## Selecting from crystals that contain sodium by band gap

Goal: among 8 crystals that contain sodium, a crystal with a band gap of 1.85 eV (within 0.05 eV). Each candidate was run singly with PBEsol in ABINIT 10.8.3. Values of formation energy from earlier calculations, one per candidate:

| candidate | formation energy (eV/atom) |
|---|---|
| Na2TaNbO6 (P4/mmm) | -2.6245 |
| NaLiTa2O6 (R3) | -2.7378 |
| NaCuH2S2 (C2) | -0.3604 |
| NaNbO3 (R3m) | -2.5487 |
| NaCuH2Se2 (C2) | -0.2072 |
| NaTaO3 (R3c) | -2.7233 |
| NaLuHf2O6 (Pmm2) | -3.1887 |
| NaCuH2O2 (C2) | -0.9677 |

Guide for the choice: in earlier results for crystals that contain sodium, those with a higher formation energy mostly had a smaller band gap.

1. First candidate: NaCuH2S2. Its band gap came out as 2.39 eV.
2. Above target, so the search went to NaCuH2Se2, whose formation energy of -0.2072 eV/atom is higher. Result: 1.87 eV.

Its result lay within the tolerance, so this was the crystal looked for. The search ended after two runs.